Problem: from 11 crystals that contain tin, find a crystal with a Young's modulus of 200.44 GPa (tolerance 9.00 GPa). The Young's modulus is computed with PBE in VASP 6.6.1 for one candidate at a time.

The mean nearest-neighbour distance of each candidate is known from earlier calculations and is listed below.

| candidate | structure | mean nearest-neighbour distance (Å) |
|---|---|---|
| SnO2 | Pa-3 | 2.113 |
| Si3SnO8 | P2/m | 1.828 |
| Si3Ge2SnN8 | Pm | 1.792 |
| WSn2 | P6_222 | 2.924 |
| Ba2TiSnO6 | Amm2 | 2.145 |
| Ge7Sn | P-43m | 2.533 |
| Cd2SnSeS2 | P3m1 | 2.656 |
| SiSn3C4 | P-43m | 2.034 |
| KInSn | half-Heusler | 3.240 |
| Mg3SnPb2Se6 | C2/m | 2.859 |
| MnNi2Sn | Heusler | 2.624 |

For crystals that contain tin, earlier results suggest that a larger mean nearest-neighbour distance usually comes with a lower Young's modulus, so the choice follows that trend. The calculation for Ge7Sn, the first candidate, gives a Young's modulus of 94.11 GPa. The last value is too low. Choosing a smaller mean nearest-neighbour distance leads to SiSn3C4, with a mean nearest-neighbour distance of 2.034 Å, which gives 242.83 GPa. Linear estimate from the last two results: the target should lie at a mean nearest-neighbour distance near 2.176 Å. The closest remaining candidate is Ba2TiSnO6, with 2.145 Å. Its result is 195.95 GPa. This matches the target of 200.44 GPa within the tolerance. The crystal sought has been found.